Using LDA in the unnamed plane-wave code, I look for the biaxial strain in the (100) plane at which Li2SiO3 (Cmc2_1) reaches a maximum zone-centre phonon frequency without LO shift of 1051.9 cm⁻¹, within 0.8 cm⁻¹. Runs are available at -2.4, -1.6, -0.8 and 0 % and at no other settings.

The first run, at 0 %, gives 1036.2 cm⁻¹. My first run used the setting at one end of the range, and its result came out too low. That leaves only settings on one side, so I ran -0.8 % next, which gives 1041.7 cm⁻¹. A linear estimate from the two latest runs gives about -2.28 %. The closest setting I can use is -2.4 %. It gives 1052.1 cm⁻¹. This meets the target within the tolerance, which ends the search after three runs.